## Finding the pressure that sets the net spin moment per atom of TaVSe5 (I4mm)

At which pressure does the net spin moment per atom of TaVSe5 (I4mm) reach 0.01 μB, within 0.01 μB? We answer this with PW91 calculations in SIESTA 5.4.2. Before the calculations, the structures were relaxed with PBE. Calculations exist for 0, 1.5, 3 and 4.5 GPa and for no other settings.

The first run, at 0 GPa, gives 0.13 μB. The first run used an end setting and gave a value that was too high. Only settings on one side remain. The next is 3 GPa, which gives 0.06 μB. A straight line through the last two runs reaches the target near 5.1 GPa. The closest available setting is 4.5 GPa, which gives 0.01 μB. The value is close enough. The search ends after three runs.

The table below lists all runs in the order they were made.

| pressure (GPa) | net moment per atom (μB) |
|---|---|
| 0 | 0.13 |
| 3 | 0.06 |
| 4.5 | 0.01 |